**Searching crystals of space group Amm2 for a chosen effective hole mass**

We look for the crystal among 10 crystals of space group Amm2 whose effective hole mass is 0.70 mₑ, within 0.05 mₑ, and calculate the effective hole mass of one candidate at a time with r2SCAN in the unnamed plane-wave code. Previous calculations fix the band gap of every candidate. The table below gathers these results.

| candidate | band gap (eV) |
|---|---|
| KScTi2O6 | 2.88 |
| CaHf2SnO6 | 3.70 |
| Sr2NbBiO6 | 3.66 |
| HfTi3O8 | 3.29 |
| Ga4SbAsP2 | 0.45 |
| ScPb2SbO6 | 1.74 |
| ScNbPb2O6 | 3.16 |
| MgZnH3F | 2.08 |
| ZnCd3SeS3 | 1.55 |
| CsLaZr2O6 | 3.53 |

For crystals of space group Amm2, earlier results link a larger band gap to a larger effective hole mass in most cases, and the search relies on this link.

1. First in line is Ga4SbAsP2, with a calculated effective hole mass of 0.15 mₑ.
2. The value lies below the target, and ZnCd3SeS3, with a larger band gap of 1.55 eV, comes next. The calculation yields 0.34 mₑ.
3. A linear estimate calls for a band gap of about 3.63 eV. The nearest candidate still untried is Sr2NbBiO6, at 3.66 eV, and its result is 1.53 mₑ.
4. The last two results, joined by a straight line, reach the target at a band gap of about 2.19 eV. Next comes MgZnH3F, the closest left at 2.08 eV, which gives 0.66 mₑ.

This meets the target of 0.70 mₑ, so this crystal is the one sought.